### Tuning the band gap of MgSn3O4 (P4mm) by pressure

The aim is to find the pressure at which MgSn3O4 (P4mm) has a band gap of 0.589 eV, to within 0.020 eV. Calculations were carried out with revTPSS in VASP 6.6.1. The crystal structures used here had previously been relaxed with r2SCAN+D3(BJ). Results can be obtained at 0, 0.5, 1 and 2 GPa, but not at intermediate or further settings.

A first calculation at 1 GPa gives a value of 0.743 eV. The result lies too high, and one run alone does not indicate the direction of change. A second calculation at 2 GPa yields 0.576 eV. This result is close enough to the target, within the stated tolerance, and the search ends at this point.